Searching among crystals of two elements for a chosen mean nearest-neighbour distance

Which of 10 crystals of two elements has a mean nearest-neighbour distance of 1.95 Å, within 0.03 Å? Calculations with RPBE in ABINIT, one candidate at a time, can find out. Already on hand for all candidates is the mean atomic mass, given below.

| candidate | mean atomic mass (u) |
|---|---|
| NbB2 (P6/mmm) | 38 |
| NbN (NiAs type) | 53 |
| NbIr3 (Cu3Au type) | 167 |
| InP (wurtzite) | 73 |
| HfIr3 (Cu3Au type) | 189 |
| InN (wurtzite) | 64 |
| InAs (wurtzite) | 95 |
| SiO2 (rutile) | 20 |
| TiB2 (P6/mmm) | 23 |
| AlAs (zinc blende) | 51 |

Guided by earlier results for crystals of two elements, the search relies on the finding that those with a higher mean atomic mass mostly show a larger mean nearest-neighbour distance. The first candidate is InP, and its mean nearest-neighbour distance comes out as 2.60 Å. Too high, then. Next is SiO2, whose mean atomic mass of 20 u is lower, and it yields 1.77 Å. A linear estimate aims at a mean atomic mass of about 31 u, and NbB2, at 38 u, is the nearest candidate remaining. It gives 2.02 Å. By a linear estimate from the last two results, the target lies near a mean atomic mass of 33 u. The closest remaining candidate is TiB2, at 23 u, which yields 1.97 Å. Finally, TiB2 hits the mark with 1.97 Å, and no further runs are needed.